We look among 10 crystals that contain arsenic for one with a shear modulus of 46.3 GPa, within 1.0 GPa. The shear modulus is calculated with MACE-MPA-0 in MACE 0.3.16, one candidate after another.

The table below lists the formation energy of each candidate, as known from earlier calculations.

```
candidate	structure	formation energy (eV/atom)
Al3In2Sb4As	Imm2	-0.17
Sc2AsPO8	I-4m2	-2.73
Sc2ZrAs2SeS	Pmmm	-1.27
ZnSiSbAs	I2_12_12_1	-0.06
GaIn3As3P	Amm2	-0.26
TiMnSbAs	P3m1	-0.41
GaAs	zinc blende	-0.35
Al3Ga4BiAs6	I-4m2	-0.31
BaCaPd4As4	I4/mmm	-0.73
In12BiSb4AsP6	Cm	-0.12
```

For crystals that contain arsenic, earlier results indicate that the shear modulus is mostly lower where the formation energy is higher. The choice of candidates follows this trend. Our first calculation is for ZnSiSbAs, and the result is 24.2 GPa. To raise the value, the next candidate is Sc2ZrAs2SeS, with a lower formation energy, namely −1.27 eV/atom. Its result is 46.9 GPa. Sc2ZrAs2SeS meets the target with 46.9 GPa, after two runs.